The aim is to find the biaxial strain in the (001) plane at which the minimum direct gap of Al3SbAsP (Cm) reaches 0.91 eV, within 0.01 eV. This is determined by calculations with PBEsol in VASP 6.6.1. Runs can be performed at 0, +1.5, +3 and +4.5 %, and at no other setting.

A first calculation at 0 % gives 0.77 eV. The first run used the extreme setting at one end of the available range, and its value was already too low. Only settings on one side of it could therefore raise the value, and the next run used +1.5 %, which gave 0.84 eV. A linear estimate based on the last two runs points to about +3.0 %, and the nearest available setting, +3 %, yields 0.92 eV. This lies within the tolerance of the target value, and the search ends here.

The runs described above are given in the table below in chronological order.

| strain (%) | minimum direct gap (eV) |
|---|---|
| 0 | 0.77 |
| 1.5 | 0.84 |
| 3 | 0.92 |